## Finding the biaxial strain in the (0001) plane that gives Hf4SeS7 (P3m1) a target minimum direct gap

The aim of this search is to find the biaxial strain in the (0001) plane at which the minimum direct gap of Hf4SeS7 (P3m1) reaches 0.66 eV, within 0.01 eV. Each run is an LDA calculation in SIESTA. The calculations start from structures that were relaxed earlier with PBE+D3(BJ). Calculations are possible at -2.25, -1.5, -0.75 and 0 %. Settings in between these values are not covered.

The search starts at 0 %, where the result is 0.77 eV. Because the first run was made at an extreme setting and came out too high, every remaining choice lies on one side of it. The workflow therefore moves to -1.5 %, and this run returns 0.66 eV. With this result inside the tolerance, the workflow stops, having used two runs in total.